**Selecting one of the crystals that contain tellurium by its density**

Which of 10 crystals that contain tellurium has a density of 6.563 g/cm³, within 0.100 g/cm³? The density is calculated for one candidate at a time with r2SCAN+rVV10 in VASP 6.6.1.

The table below gives the mean atomic mass of every candidate, which is known in advance.

| candidate | structure | mean atomic mass (u) |
|---|---|---|
| Mo4Te4Se3S | Pm | 96.93 |
| HfMoTe2S2 | P-6m2 | 98.96 |
| ZnCd2Te3 | I-4m2 | 112.17 |
| W4Te7Se | P3m1 | 142.29 |
| WTeSe | Pm | 130.14 |
| HfPtTeSe3 | Pm | 123.01 |
| Ga4TeSe3 | P3m1 | 80.43 |
| ReMo3Te4Se4 | Pm | 108.36 |
| ReWTe3S | P3m1 | 130.82 |
| AgBiTe2 | P4/mmm | 143.01 |

In earlier results for crystals that contain tellurium, mean atomic mass and density have mostly risen together, a higher mean atomic mass going with a higher density. This helps decide which candidate to try.

The search starts with ReWTe3S, whose density comes out as 9.094 g/cm³. Since the value is too high, the search turns to a lower mean atomic mass, choosing HfMoTe2S2 (98.96 u). It gives 7.342 g/cm³. A straight line through the last two results puts the target at a mean atomic mass of about 84.79 u. Among the crystals left, Ga4TeSe3 comes nearest, at 80.43 u, and gives 5.133 g/cm³. Joining the last two results with a straight line points to a mean atomic mass of roughly 92.43 u. Of those left, Mo4Te4Se3S, at 96.93 u, is nearest. It gives 7.053 g/cm³. The search ended without a match. Judging by the results so far and the rule that guided the search, the wanted crystal should have a mean atomic mass between 80.43 u and 96.93 u, but none of the untried candidates falls in that range. The closest result was that of Mo4Te4Se3S, at 7.053 g/cm³.